## A wanted density among crystals of two elements: search notes

I go through 9 crystals of two elements one by one, calculating the density with PBE+D3 in GPAW, until one is within 0.2 g/cm³ of 4.8 g/cm³.

For all candidates the mean atomic mass is known beforehand, as listed here:

```
candidate    structure  mean atomic mass (u)
BiSb       zinc blende                 165.4
AuSn2         fluorite                 144.8
CdSe          wurtzite                  95.7
SnO2            P6_222                  50.2
LaBi3       Cu3Au type                 191.5
LaIn3       Cu3Au type                 120.8
CdO           wurtzite                  64.2
CdS           wurtzite                  72.2
BaHg         CsCl type                 169.0
```

I go by a trend from earlier results for crystals of two elements: the ones with a higher mean atomic mass mostly also have a higher density.

For LaIn3, the first candidate, the density is 7.5 g/cm³. Above target, so I go to SnO2, with a lower mean atomic mass of 50.2 u, and get 3.7 g/cm³. The linear estimate from the last two results is a mean atomic mass of roughly 70.6 u. The closest remaining candidate is CdS, at 72.2 u. Result: 4.8 g/cm³. This is the crystal sought. Search finished after three runs.